Screening crystals of four elements for a target elastic constant C33

We search 14 crystals of four elements for one with an elastic constant C33 of 450.8 GPa (to within 10.0 GPa), calculating candidates one by one with PBEsol in VASP 6.6.1. Earlier calculations give the mean nearest-neighbour distance of each candidate, listed below.

```
candidate            mean nearest-neighbour distance (Å)
Li4CuAuSb2 (R3m)                                  2.7170
Al3In2As2P3 (R3m)                                 2.4122
AlInCu2O4 (R-3m)                                  1.8935
CuSeCN (P6_3mc)                                   1.5094
Mg2ZnHgS4 (I-42m)                                 2.3831
Al2GaPN2 (P3m1)                                   1.9909
TiPbSeO2 (P4mm)                                   2.1647
Li2CuPS4 (I-4)                                    2.1804
Mg2ZnCdTe4 (P3m1)                                 2.7299
Sc2CuAgO4 (P-6m2)                                 1.9773
MgPb3Te2Se2 (R3m)                                 3.0042
ZnAlAsSe (R3m)                                    2.4289
YInCd2O5 (P6_3/mmc)                               2.1654
Ca2TiSnO6 (P4/mmm)                                2.0957
```

Earlier results for crystals of four elements show that those with a larger mean nearest-neighbour distance mostly have a lower elastic constant C33, which guides our choice among them. Sc2CuAgO4 comes first, and its elastic constant C33 is 372.0 GPa. The result is below the target. Next is AlInCu2O4, with a smaller mean nearest-neighbour distance of 1.8935 Å, giving 451.1 GPa. This crystal fits the search, and no further candidates need to be checked.